For MgZn2O3 (Cm), the density is to be brought to 4.480 g/cm³, within 0.009 g/cm³, by choosing the biaxial strain in the (001) plane. Calculations with PBE in VASP 6.6.1 at different settings settle the question. Here the available settings are -2, -1, 0, +1 and +2 %, and results exist for no others.

We begin at -2 % and obtain 4.661 g/cm³.

The result up to now is too high. It is known that stretching a crystal usually lowers its density, so the setting should be changed in that sense, and we therefore try 0 %, obtaining 4.561 g/cm³.

On a straight line through the last two points, the target lies at about +1.6 %. The closest setting we can use is +2 %, and there the result is 4.475 g/cm³.

This meets the target of 4.480 g/cm³ within the tolerance, which ends the search.